**Searching crystals of two elements for a target minimum direct gap**

The task is to find, among 13 crystals of two elements, a crystal whose minimum direct gap is 5.821 eV within 0.200 eV. Each candidate is calculated in turn with RS-DDH, using VASP 6.6.1. Before these calculations, all structures were relaxed with a different method, r2SCAN. The following table gives the known mean atomic mass for every candidate.

```
candidate           mean atomic mass (u)
MgSe (rock salt)                   51.64
AlAs (P4_2/mnm)                    50.95
AlP (P4_2/mnm)                     28.98
Ga2O3 (R-3c)                       37.49
GeN2 (Pa-3)                        33.55
HfS2 (Pca2_1)                      80.87
Cu2O (Pn-3m)                       47.70
AlN (P4_2/mnm)                     20.49
CdTe (zinc blende)                120.00
TiO2 (Pbca)                        26.62
AlSb (P4_2/mnm)                    74.37
GaP (wurtzite)                     50.35
ZrO2 (C2/m)                        41.07
```

Guide for the search: in earlier results for crystals of two elements, a higher mean atomic mass mostly came with a smaller minimum direct gap.

For the first candidate, GaP, the result is 2.088 eV. Below the target: the next choice is AlN, with a lower mean atomic mass of 20.49 u, giving 5.785 eV. The match is within the tolerance, so the search over crystals is complete.